The goal is the share of Ag replaced by K at which AgBr (rock salt) has a density of 4.6 g/cm³, to within 0.2 g/cm³. Each run uses PBEsol in VASP 6.6.1. The available settings are 0, 25, 50, 75 and 100 %. No others can be computed.

At 100 %, the result is 2.8 g/cm³. The value from the first run is too low. That run used an extreme setting, so every remaining setting lies on one side. We try 75 % next and get 3.6 g/cm³.

By a linear estimate, the target lies at about 44 %. The closest available setting is 50 %, and it gives 4.6 g/cm³. The target is 4.6 g/cm³, and this result lies within the tolerance. We stop here.